### Finding the pressure that gives Ti3Nb3C4 (P-3m1) a chosen density

Which pressure gives Ti3Nb3C4 (P-3m1) a density of 6.33 g/cm³, within 0.02 g/cm³? Calculations with PBEsol, carried out in Quantum ESPRESSO, settle this. Runs can be carried out at 0, 2.5, 5 and 10 GPa, and at no other setting.

At 0 GPa, the first calculation gives 6.24 g/cm³.

So far the value is too low. The relevant fact is that pressure raises the density. Accordingly, 5 GPa is tried next. Its result is 6.41 g/cm³.

A straight line through the last two runs reaches the target at about 2.6 GPa. The nearest available setting is 2.5 GPa, which gives 6.33 g/cm³.

This meets the target of 6.33 g/cm³ within the tolerance. Three runs were needed in total.

For reference, the runs are listed below. The order follows the sequence of the calculations.

```
pressure (GPa)  density (g/cm³)
0                          6.24
5                          6.41
2.5                        6.33
```